Out of 10 crystals of space group P4/mmm, I looked for one with a formation energy of -1.74 eV/atom, within 0.10 eV/atom. Each candidate was calculated in turn using r2SCAN in GPAW. Below is a table of the candidates with their mean atomic mass, which is already known.

```
candidate   mean atomic mass (u)
KHf2AlO6                      52
Ge3SnTe4                     106
HgSnTeS                      120
ZnAuH2                        66
La2LuAlO6                     58
Ba3ZrHf2O9                    67
CsLaBi2O7                     73
ZrHfPb2O6                     78
RbAlF4                        31
SrMgF4                        31
```

Earlier results for crystals of space group P4/mmm show that those with a higher mean atomic mass mostly have a higher formation energy, and this was used to guide the choice of candidates. First, La2LuAlO6 was calculated, and the result is -3.43 eV/atom. The value is below the target, so the next candidate has a higher mean atomic mass. This is CsLaBi2O7 (73 u), which gives -1.69 eV/atom. This is close enough to -1.74 eV/atom to meet the tolerance, so this crystal is the one that was wanted.